Which biaxial strain in the (001) plane gives HfO2 (Pca2_1) the wanted volume per atom

The target was a volume per atom of 10.848 Å³ for HfO2 (Pca2_1), within 0.020 Å³, reached by varying the biaxial strain in the (001) plane. The calculations used PBEsol in GPAW. Runs were possible only at -1.5, -0.75, 0, +0.75 and +1.5 %.

The search started at 0 %, which gave 11.054 Å³. The value so far was too high. Since stretching a crystal usually gives it more volume, the next run used −0.75 %, which gave 10.945 Å³. A straight line through the two latest runs gave about −1.42 % for the target, so the next run was at −1.5 %, the closest available. It gave 10.838 Å³. The result fell inside the tolerance, so no further runs were made. The search took three runs.